### Which of the crystals of space group P3m1 has the wanted elastic constant C12

The target is an elastic constant C12 of 5 GPa, within 1 GPa. There are 10 crystals of space group P3m1 to choose from. Candidates are calculated one by one, using MACE-MPA-0+D3(BJ) in MACE.

For each candidate, the mean nearest-neighbour distance has already been calculated. The values are collected below.

| candidate | mean nearest-neighbour distance (Å) |
|---|---|
| Li4I3Cl | 2.578 |
| Hf2TiSe3S3 | 2.537 |
| In4I3Cl | 3.068 |
| In4Te2SeS | 2.720 |
| Ga7InSe8 | 2.480 |
| Zr2SeS3 | 2.583 |
| Ga3In5S8 | 2.471 |
| Mg2ZnTe2S | 2.588 |
| Al4In4Te2Se3S3 | 2.558 |
| BaGeCO | 2.117 |

Earlier results for crystals of space group P3m1 show a trend. Those with a larger mean nearest-neighbour distance mostly have a lower elastic constant C12. This guides the choice.

Start with Al4In4Te2Se3S3. The calculation gives 25 GPa.

That is too high. So the next crystal should have a larger mean nearest-neighbour distance. The choice is In4I3Cl, with a mean nearest-neighbour distance of 3.068 Å. It gives 4 GPa.

This is the crystal we were looking for.